Search for the strain along [010] under uniaxial stress that brings the mean nearest-neighbour distance of Si13Ge (Cm) to 2.3560 Å, within 0.0005 Å. The values are calculated with Tersoff in LAMMPS. The calculations can be done at -1.6, -0.8, 0, +0.8 and +1.6 % and at no other setting.

The search begins at -1.6 %, with a result of 2.3473 Å.

Because stretching a crystal usually moves its atoms apart and the current value is too low, the next setting to try is -0.8 %. This yields 2.3514 Å.

The last two runs define a straight line. It hits the target near +0.10 %. The run at 0 %, the nearest setting, gives 2.3543 Å.

From the last two runs, a straight line puts the target at about +0.47 %. At +0.8 % the value is 2.3557 Å.

The result is close enough to the target 2.3560 Å. No further run is needed.